The aim is to find the pressure that brings the volume per atom of MgSnTe2 (P-6m2) to 37.7 Å³, to within 0.2 Å³. Each run is a calculation with LDA in SIESTA. Calculations are available only at 0, 1, 2 and 4 GPa.

A first run at 2 GPa yields 35.1 Å³. The value found up to this point is too low. Pressure lowers the volume per atom, so the search moves to 1 GPa, where the result is 36.3 Å³. On a straight line through the last two runs, the target falls at roughly −0.2 GPa. The next run is therefore at 0 GPa, which gives 37.6 Å³. The target is reached within the tolerance, and the search finishes here.